At which pressure does the band gap of YSc6InN8 (C2/m) reach 0.280 eV, give or take 0.004 eV? Calculations with PBEsol in SIESTA can answer that. The choice is limited to the settings that can actually be calculated, namely 0, 3, 6, 9 and 12 GPa.

A first calculation at 0 GPa yields 0.299 eV. The opening run sat at one end of the range of settings, and its value was too high. With only one direction left to explore, we move to 6 GPa, which produces 0.257 eV. On a straight line through the last two points, the target sits at about 2.7 GPa. The closest setting available is 3 GPa, with a result of 0.278 eV. With this result inside the tolerance, the search is complete after three runs.

All of the runs mentioned so far are collected below, in the order they were done.

| pressure (GPa) | band gap (eV) |
|---|---|
| 0 | 0.299 |
| 6 | 0.257 |
| 3 | 0.278 |